This section asks which pressure gives LaIr3 (R-3m) a density of 16.4 g/cm³, within 0.1 g/cm³. Each run is a PET-OMat-S calculation in UPET. The choice is restricted to the settings 0, 4, 8, 12 and 16 GPa, since runs are possible at these values only.

We start at 12 GPa, which gives 16.7 g/cm³.

It is well established that pressure raises the density. With the current value too high, the sensible next choice is 4 GPa, and it yields 16.1 g/cm³.

A linear estimate from the last two results puts the target near 8.0 GPa. We therefore run at 8 GPa, the closest available setting, and obtain 16.4 g/cm³.

This is close enough to the target of 16.4 g/cm³, within the tolerance, and the search ends after three runs.